Finding the biaxial strain in the (0001) plane at which MgGeN2 (P3m1) reaches a target elastic constant C44

Which biaxial strain in the (0001) plane gives MgGeN2 (P3m1) an elastic constant C44 of 57.61 GPa? We accept results within 0.80 GPa. The calculations use Quantum ESPRESSO with PBEsol. We can only run the calculation at -3, -1.5, 0, +1.5 and +3 %. No other settings are available.

At 0 %, the first run gives 54.61 GPa. We are below the target. To find the direction, we also run at +3 %. This gives 60.85 GPa. We draw a straight line through the last two results. It meets the target near +1.4 %. We run at +1.5 %, the closest setting, and get 58.02 GPa. This is close enough to 57.61 GPa. The search ends after three runs.